Lattice thermal conductivity at 300 K among crystals of two elements

We seek, among 13 crystals of two elements, a crystal whose lattice thermal conductivity at 300 K is 216.20 W/(m K) to within 8.00 W/(m K). Each candidate is calculated in turn using PBEsol in Quantum ESPRESSO.

For each candidate, the transverse speed of sound from earlier calculations is:

| candidate | structure | transverse speed of sound (km/s) |
|---|---|---|
| MgSe | wurtzite | 2.101 |
| Na2Se | antifluorite | 2.391 |
| AlN | P4_2/mnm | 5.561 |
| BeO | P4_2/mnm | 6.638 |
| MgS | rock salt | 4.516 |
| Sr2Si | antifluorite | 2.404 |
| GeC | R-3m | 4.818 |
| SiO2 | I4_1/amd | 6.392 |
| Na2S | antifluorite | 3.123 |
| K2O | antifluorite | 2.421 |
| CaSe | rock salt | 2.990 |
| BaS | rock salt | 2.432 |
| SrF2 | fluorite | 2.817 |

In earlier results for crystals of two elements, crystals with a higher transverse speed of sound mostly have a higher lattice thermal conductivity at 300 K. This rule, which applies to crystals of two elements, directs the search. The first run concerns K2O and gives 3.44 W/(m K). The result falls short of the target. We therefore choose BeO, whose transverse speed of sound is higher (6.638 km/s), and obtain 212.20 W/(m K). Since this agrees with the target 216.20 W/(m K), the crystal sought has been found.